### Screening single layers for a target effective electron mass

The task is to find, among 10 single layers, a crystal whose effective electron mass is 0.52 mₑ within 0.04 mₑ. Each candidate is calculated in turn with GLLB-SC, using GPAW. The crystal structures had been relaxed beforehand with rev-vdW-DF2.

The table below gives the band gap of each candidate, taken from earlier calculations.

```
candidate	band gap (eV)
W2Te3Se	1.68
Mo2SeS3	2.29
Si3H	1.51
BAs	1.39
WS2	2.53
In2BrCl	4.05
ZnSnS2	2.97
MoO3	3.24
PdSeO3	2.20
GeSiO3	7.18
```

Among single layers, a larger band gap has mostly gone with a larger effective electron mass in earlier results, and this guides which candidate to try. The first candidate is GeSiO3, whose effective electron mass comes out at 1.29 mₑ. Too high, so a smaller band gap is wanted. We take MoO3 (3.24 eV), which yields 0.67 mₑ. Drawing a straight line through the two most recent results, we expect the target near a band gap of 2.29 eV. The closest remaining candidate is Mo2SeS3, at 2.29 eV, which yields 0.50 mₑ. This is the crystal that meets the target of 0.52 mₑ, and we stop after three runs.